Which of 12 crystals of space group R3m has a minimum direct gap of 0.8 eV, to within 0.1 eV? To answer this, the minimum direct gap is calculated for individual candidates in turn, using TPSS in VASP 6.6.1. All crystal structures had been relaxed with r2SCAN before the present calculations were made.

Each candidate is listed below together with its known mean atomic mass.

```json
[
  {"candidate": "Ti2Si3C5", "mean atomic mass (u)": 24.00},
  {"candidate": "SrHfO2", "mean atomic mass (u)": 74.53},
  {"candidate": "Zn8Se5S3", "mean atomic mass (u)": 63.38},
  {"candidate": "Mg8Se5S3", "mean atomic mass (u)": 42.84},
  {"candidate": "Zn2Cd3Se5", "mean atomic mass (u)": 86.28},
  {"candidate": "SnPbTeSe", "mean atomic mass (u)": 133.12},
  {"candidate": "Y2CdP2Br2", "mean atomic mass (u)": 73.14},
  {"candidate": "ScGe3H3O6", "mean atomic mass (u)": 27.84},
  {"candidate": "SrZrO2", "mean atomic mass (u)": 52.71},
  {"candidate": "ScGe3H3S6", "mean atomic mass (u)": 35.25},
  {"candidate": "ScZn3InO6", "mean atomic mass (u)": 41.08},
  {"candidate": "Y2ZnP2Br2", "mean atomic mass (u)": 66.42}
]
```

For crystals of space group R3m, earlier results indicate that the minimum direct gap is mostly smaller where the mean atomic mass is higher. This trend is used to select the next candidate. The first candidate is ScGe3H3O6, whose minimum direct gap comes out as 2.4 eV. With the result too high, a candidate with a higher mean atomic mass is selected, namely Zn2Cd3Se5 at 86.28 u. It yields 0.8 eV. The search is therefore complete, with this crystal as the result after two runs.